## Finding the biaxial strain in the (001) plane that gives ZrHfNb2O8 (P-4m2) the wanted mean nearest-neighbour distance

Here's the question: at which biaxial strain in the (001) plane does the mean nearest-neighbour distance of ZrHfNb2O8 (P-4m2) reach 2.0691 Å, to within 0.0020 Å? We answer it with PBE calculations in VASP. The runs available to us cover -2, -1, 0, +1 and +2 %, and nothing in between.

First we try 0 %, which gives 2.0549 Å. Here is the reasoning. The value is too low, and stretching a crystal usually moves its atoms apart. Following that, we pick +1 % and get 2.0654 Å.

We moved toward the target but fell short. Continuing in the same direction to +2 % gives 2.0760 Å. So the search ends without a hit. +1 % and +2 % are neighbours, and 2.0691 Å falls between their results, but neither is within the tolerance. The closer one is +1 %, at 2.0654 Å. A straight line between the two reaches 2.0691 Å at about +1.3 %.